**Search over biaxial strain in the (10-10) plane for a set volume per atom of YB2 (P6/mmm)**

The question is which biaxial strain in the (10-10) plane brings the volume per atom of YB2 (P6/mmm) to 11.852 Å³, within 0.030 Å³. Calculations with r2SCAN in the unnamed plane-wave code answer it. The set of possible settings is limited to -1.5, -0.75, 0, +0.75 and +1.5 %.

The search starts at +0.75 %. The result is 12.298 Å³. So far the result is too high. Since stretching a crystal usually gives it more volume, the next setting is -0.75 %. It gave 11.997 Å³. A straight line through the last two results points to roughly -1.47 %. The next run uses -1.5 %, the nearest setting. It yields 11.851 Å³. This matches the target within the tolerance. The search ends here.